Among 10 cadmium-doped crystals, one is wanted with a substitution energy of 0.743 eV, give or take 0.040 eV. The substitution energy comes from PET-OMAD-S+D3(BJ) calculations in UPET, run for one candidate at a time.

The change in volume per atom of each candidate comes from earlier calculations and is collected in the following table.

```
candidate   crystal structure                                                                 defect  change in volume (%)
GaP                  wurtzite  Cd-doped, −0.75% biaxial strain in the (0001) plane, cell of 36 atoms                 0.687
Sc4In3N7                 C2/m                                             Cd-doped, cell of 28 atoms                 0.371
Al2GaN3                  P3m1                                             Cd-doped, cell of 48 atoms                 1.590
GaBAs2                    R3m                                             Cd-doped, cell of 28 atoms                 0.835
InAgS2                  I-42d                                             Cd-doped, cell of 32 atoms                -0.270
MgGa2SnAs4              I-42m                                             Cd-doped, cell of 40 atoms                 0.919
Al4Sb2AsP               P-42m                                             Cd-doped, cell of 32 atoms                 0.876
GaIn2AsP2                P3m1                                             Cd-doped, cell of 24 atoms                 1.442
GaIn3AsP3                  Cm                                             Cd-doped, cell of 32 atoms                -0.128
AlP               zinc blende                                             Cd-doped, cell of 32 atoms                 1.178
```

Among cadmium-doped crystals, a larger change in volume per atom has mostly gone with a higher substitution energy in earlier results. That is a useful guide for picking the next candidate.

The first candidate is Cd-doped GaIn2AsP2, and its substitution energy comes out as 1.090 eV. Too high. Moving to a smaller change in volume per atom, the next choice is Cd-doped AlP (1.178 %), which yields 1.765 eV. Cd-doped AlP breaks the rule of thumb, moving away from the target. So the change in volume per atom is only a rough guide, and the search goes on from here. To bring the value down, a crystal with a smaller change in volume per atom is needed. Cd-doped Sc4In3N7, with a change in volume per atom of 0.371 %, gives 1.339 eV. Since the result is above the target, a crystal with a smaller change in volume per atom comes next. Cd-doped GaIn3AsP3, at -0.128 %, gives 0.733 eV. This is the crystal that was being looked for, so the search ends here.